### Search of crystals of space group I-4m2 that contain silicon for a set value of minimum optical phonon frequency

A minimum optical phonon frequency of 115 cm⁻¹, to within 3 cm⁻¹, is sought among 10 crystals of space group I-4m2 that contain silicon. Each candidate in turn is calculated with PET-OMAD-S in UPET 0.3.1.

For each candidate, the bulk modulus is already known from previous calculations and is tabulated below.

```
candidate  bulk modulus (GPa)
NbWMo2Si8              193.97
Si9Sn                   80.45
Si5C                   112.63
Si9C                   101.24
SrZnPdSi2               88.59
Si2Ge2SnC               90.11
SiGe5                   68.53
HfPdRuSi2              187.62
TaWMo2Si8              197.51
Si4Ge5Sn                69.07
```

Earlier results for crystals of space group I-4m2 that contain silicon show that those with a higher bulk modulus mostly have a higher minimum optical phonon frequency. This trend, which holds for crystals of space group I-4m2 that contain silicon, guides the choice of candidates. The first calculation, for SiGe5, yields 75 cm⁻¹. Too low, so the search moves to a higher bulk modulus. Si5C, at 112.63 GPa, yields 132 cm⁻¹. On a straight line through the two latest results, the target corresponds to a bulk modulus of about 99.48 GPa. Among the remaining candidates Si9C is nearest, with 101.24 GPa. Its value is 101 cm⁻¹. Summary of the unsuccessful search: according to the rule used and the results to date, the required bulk modulus lies between 101.24 GPa and 112.63 GPa. No candidate left untried falls in that range. Closest value: 101 cm⁻¹, obtained for Si9C.